## Searching indium vacancies for a wanted defect formation energy

The question here is which of 12 indium vacancies reaches a defect formation energy of 6.38 eV, give or take 0.20 eV. We calculated the defect formation energy one candidate at a time, using SevenNet-l3i5 in SevenNet 0.13.0.

The table below lists the outward shift of the neighbours of each candidate, taken from earlier calculations.

| candidate | crystal structure | defect | mean outward shift of neighbours (Å) |
|---|---|---|---|
| LiIn | CsCl type | In vacancy, cell of 31 atoms | -0.1 |
| AlIn2P3 | P3m1 | In vacancy (site 2 of 2), cell of 23 atoms | -0.2 |
| Sc3Al3GaIn4BN12 | P3 | In vacancy (site 3 of 4), cell of 23 atoms | 0.0 |
| In4SbP3 | P-43m | In vacancy, cell of 31 atoms | -0.6 |
| GaInTe2 | P2/m | In vacancy (site 2 of 2), cell of 23 atoms | 0.0 |
| InAlN2 | Cm | In vacancy (site 3 of 3), cell of 35 atoms | 0.1 |
| GaIn3N4 | P3m1 | In vacancy (site 2 of 3), cell of 31 atoms | 0.1 |
| AlIn5N6 | P3m1 | In vacancy (site 4 of 5), cell of 35 atoms | 0.2 |
| ScInO3 | R-3 | In vacancy, cell of 39 atoms | 0.2 |
| InAg3 | P-3m1 | In vacancy, cell of 35 atoms | -0.1 |
| InAg6Sn | P4/mmm | In vacancy, cell of 31 atoms | 0.0 |
| AlInCu2O4 | P-3m1 | In vacancy, cell of 31 atoms | 0.1 |

Previous results for indium vacancies suggest that the outward shift of the neighbours and the defect formation energy tend to rise together: a larger outward shift of the neighbours mostly means a higher defect formation energy. We let this guide our choice.

1. The first candidate is the In vacancy in InAg6Sn, and its defect formation energy comes out as 0.84 eV.
2. The value is below the target, so we picked the In vacancy in AlIn5N6, which has a larger outward shift of the neighbours (0.2 Å). Its result is 6.29 eV.

Since this is within the tolerance of the target, we can stop here.